# Finding a crystal with a chosen mean nearest-neighbour distance among crystals that contain strontium

The task is to find a crystal among 15 crystals that contain strontium whose mean nearest-neighbour distance is 2.7565 Å. A deviation of 0.0400 Å is allowed. We calculate one candidate after another with PBEsol in the unnamed plane-wave code. We already have the mean atomic mass of each candidate. The table shows these values.

| candidate | mean atomic mass (u) |
|---|---|
| Sr4Al3GaGe4 (P-6m2) | 66.0 |
| SrTiGeO5 (P2_1/c) | 36.0 |
| Sr3V2O8 (R-3m) | 37.9 |
| BaSrNi6O8 (Immm) | 44.1 |
| Sr2MgSb2 (Cmc2_1) | 88.6 |
| SrCd2Si2 (P-3m1) | 73.7 |
| Sr2LiPt (Cm) | 94.3 |
| SrZn2O3 (Cmmm) | 44.4 |
| Sr5Re5Si6 (Cm) | 96.1 |
| SrCaTi2O6 (I-42m) | 31.9 |
| SrCaHf2O6 (Fm-3m) | 58.1 |
| SrCaTiPbO6 (I-4) | 47.9 |
| BaSrHfTiO6 (Pmm2) | 54.7 |
| BaSr3Zr2Sn2O12 (I4mm) | 50.6 |
| BaSrMn2O6 (Fm-3m) | 43.1 |

Earlier results for crystals that contain strontium show a trend. Those with a higher mean atomic mass mostly have a larger mean nearest-neighbour distance. We use this to choose the next candidate. The first candidate is SrTiGeO5. Its mean nearest-neighbour distance comes out as 1.8602 Å. This is too low. So we pick a crystal with a higher mean atomic mass: Sr2MgSb2, with 88.6 u. It gives 3.0289 Å. The last two results give a linear estimate. The target should lie at a mean atomic mass of about 76.3 u. Among those left, SrCd2Si2 is closest at 73.7 u. It yields 2.7453 Å. The value agrees with 2.7565 Å within the tolerance. So this crystal is the one we wanted.